Calculations with LDA in Quantum ESPRESSO are used to find the pressure that brings the minimum direct gap of MgCl2 (R-3m) to 5.36 eV within 0.01 eV. Only the following settings can be evaluated: 0, 1, 2 and 4 GPa.

A first calculation at 4 GPa yields 5.56 eV. The opening run was placed at the end of the range and returned a value above the target. This leaves candidate settings on one side only. The run at 1 GPa follows and yields 5.39 eV.

The previous step moved toward the target without reaching it. A run further on, at 0 GPa, yields 5.36 eV. This meets the tolerance, and the search is complete after three runs.